Question: what strain along [001] under uniaxial stress gives AlP (zinc blende) a birefringence of 0.039, within 0.003? The runs below use PBE as implemented in VASP 6.6.1. I can run calculations only at the following settings: -1.5, 0, +1.5 and +3 %.

Starting at 0 %, I get 0.000. This is too low. A single run does not tell me the direction, so I add a run at +3 % and get 0.038. That is within the tolerance, so the search ends here.